**Matching a chosen shear modulus within a set of crystals that contain boron**

Which of these 14 crystals that contain boron reaches a shear modulus of 54.02 GPa, to within 6.00 GPa? To find out, we run PET-OMAD-S calculations in UPET, one crystal after another.

Earlier calculations give the volume per atom of all candidates, collected in the following table.

| candidate | structure | volume per atom (Å³) |
|---|---|---|
| CaGeBH | P3m1 | 12.87 |
| Ga2BP3 | I-4m2 | 16.89 |
| ScAl2B5As8 | Cm | 16.77 |
| AlB2AsP2 | P3m1 | 15.01 |
| Ga7BN8 | Pm | 10.55 |
| InB7As3P5 | Cm | 13.75 |
| V10SiPbB4 | I422 | 11.68 |
| InSiB | P6_3/mmc | 17.07 |
| BSi2Sb | I-42d | 18.15 |
| B6AsP5 | Cm | 11.87 |
| AlBAs2 | R3m | 18.17 |
| MgTiB4 | Pmmm | 8.85 |
| GaBN2 | R3m | 8.57 |
| MoB4 | Immm | 8.42 |

The search draws on a trend seen in earlier results for crystals that contain boron: a larger volume per atom mostly comes with a lower shear modulus. To begin, we calculate CaGeBH and obtain 76.47 GPa. That is too high, so we move to a crystal with a larger volume per atom: AlB2AsP2, at 15.01 Å³. It gives 66.59 GPa. The last two results, joined by a straight line, point to a volume per atom near 17.73 Å³. Running BSi2Sb, whose volume per atom of 18.15 Å³ is the nearest among those left, gives 57.42 GPa. That matches 54.02 GPa within the tolerance, so this crystal is the one, found after three runs.